## Crystals that contain gallium screened by transverse speed of sound

One candidate at a time, PET-MAD-S 1.6 calculations in UPET give the transverse speed of sound of 12 crystals that contain gallium until one reaches 2.666 km/s, within 0.040 km/s.

Earlier calculations give the volume per atom of each candidate:

| candidate | structure | volume per atom (Å³) |
|---|---|---|
| AlGaSbAs | P3m1 | 25.860 |
| Sc2AlGaN4 | Cm | 10.137 |
| LiMg2GaS4 | I-42m | 21.466 |
| AlGa3InAs5 | Imm2 | 23.920 |
| GaInSbAs | R3m | 28.807 |
| Y3GaCdS7 | P6_3 | 21.367 |
| Al2Ga4SbAs3P2 | Cm | 22.941 |
| Ga3In3Sb2As4 | Cm | 27.613 |
| Al3Ga4As7 | R3m | 22.853 |
| GaInBiAs | R3m | 30.163 |
| GaIn3Sb3P | Amm2 | 30.956 |
| Al2GaSb2N | Cm | 21.104 |

Among crystals that contain gallium, those with a larger volume per atom mostly have a lower transverse speed of sound, according to earlier results. The choice follows that. A first run on GaIn3Sb3P returns a transverse speed of sound of 2.084 km/s. Too low. A crystal with a smaller volume per atom comes next: Ga3In3Sb2As4, at 27.613 Å³. It gives 2.275 km/s. Linear estimate from the last two results: a volume per atom near 20.769 Å³. Of the remaining candidates, Al2GaSb2N, at 21.104 Å³, comes nearest. Result: 2.718 km/s. Joining the last two results by a straight line points to a volume per atom of roughly 21.868 Å³. LiMg2GaS4 lies nearest with 21.466 Å³ and yields 2.920 km/s. Volume per atom pointed one way, but the result for LiMg2GaS4 went the other. The rule of thumb has limits. To bring the value down, the next candidate has a larger volume per atom: Al2Ga4SbAs3P2 (22.941 Å³). It returns 3.019 km/s. The rule of thumb fails for Al2Ga4SbAs3P2, whose result drifted from the target. More than volume per atom is at work. To bring the value down, the next candidate has a larger volume per atom: AlGaSbAs (25.860 Å³). It returns 2.686 km/s. With this result, the crystal sought is identified.